## Locating a wanted bulk modulus among crystals that contain strontium

Which of 9 crystals that contain strontium has a bulk modulus of 41.59 GPa, within 6.00 GPa? The bulk modulus is calculated with SevenNet-0+D3(BJ) in SevenNet, one candidate at a time.

Values of the formation energy for all candidates come from earlier calculations and are shown here.

| candidate | structure | formation energy (eV/atom) |
|---|---|---|
| SrTeO3 | P2_1/m | -2.06 |
| Sr2ScTaO6 | C2/m | -3.34 |
| SrLi3AlTe4 | P-43m | -0.75 |
| BaSrZrTiO6 | F-43m | -3.29 |
| BaSrCa2F8 | P2/m | -3.93 |
| SrZrI2O2 | P4mm | -2.58 |
| SrLi3InTe4 | P-43m | -0.71 |
| SrLa2ZrO6 | P2_1/c | -3.32 |
| SrCaHf2O6 | P4/mmm | -3.43 |

Since earlier results for crystals that contain strontium show that those with a higher formation energy mostly have a lower bulk modulus, the formation energy of each candidate offered a guide to where its bulk modulus would lie.

The first result is that of BaSrZrTiO6: 164.90 GPa. The result is too high. Turning to a higher formation energy, the next candidate is SrLi3AlTe4 (-0.75 eV/atom), which gives 26.47 GPa. This is too low, so a crystal with a lower formation energy is next: SrTeO3, whose formation energy is -2.06 eV/atom. It gives 44.19 GPa. The search ends here, as this crystal is the one that was looked for.